Which of the crystals that contain silicon has the wanted Young's modulus?

Consider 8 crystals that contain silicon. Using non-SCC DFTB in DFTB+, we calculate the Young's modulus candidate by candidate until one reaches 65 GPa within 10 GPa. The table below lists, for each candidate, the mean nearest-neighbour distance obtained in earlier calculations.

| candidate | mean nearest-neighbour distance (Å) |
|---|---|
| Si3N4 (I-43d) | 1.7414 |
| SiC (zinc blende) | 1.8984 |
| SiC (P6_3mc) | 1.8973 |
| SiO2 (rutile) | 1.7543 |
| SiO2 (P3_121) | 1.5930 |
| SiO2 (P3_221) | 1.5929 |
| Si3N4 (P6_3/m) | 1.7338 |
| SiC (wurtzite) | 1.8978 |

Among crystals that contain silicon, earlier results show that a larger mean nearest-neighbour distance mostly goes with a higher Young's modulus. This trend helps us decide which candidate to try next. For SiO2 (rutile), our first candidate, the result is 674 GPa. Since the result is too high, we choose SiO2 (P3_221), whose mean nearest-neighbour distance of 1.5929 Å is smaller. The calculation gives 71 GPa. The result meets the condition, so this is the crystal sought, found after two runs.